In this part we want to find which of 13 crystals of space group Imm2 has a lattice thermal conductivity at 300 K of 5 W/(m K), within 1 W/(m K). The lattice thermal conductivity at 300 K is calculated for one candidate at a time with PBEsol in the unnamed code.

We already have the mean atomic mass for all candidates. It is given in the following table.

| candidate | mean atomic mass (u) |
|---|---|
| AlGaInAs3 | 72.7 |
| Al5As4P | 46.6 |
| Hg3TeSeS | 140.1 |
| GaIn4As2P3 | 77.2 |
| AlGa2Sb2As | 80.8 |
| Cu2SnTe3 | 104.8 |
| Cd3TeSeS | 96.0 |
| Zn2CdS3 | 56.6 |
| In5AsP4 | 77.3 |
| Al2Ga3P5 | 41.8 |
| Cd3Te2Se | 111.9 |
| Ga2InN3 | 49.4 |
| Ga3Sb2As | 87.9 |

Among crystals of space group Imm2, earlier results show that a lower lattice thermal conductivity at 300 K is mostly found where the mean atomic mass is higher. This guided our choice.

First we calculated Ga2InN3: 79 W/(m K). This is higher than we want, so we went to Hg3TeSeS, whose mean atomic mass of 140.1 u is higher. We get 1 W/(m K). The result is too low. Cd3Te2Se, with a mean atomic mass of 111.9 u, is a candidate with a lower mean atomic mass, and it gives 5 W/(m K). Since this is within the tolerance of the target, we can stop here.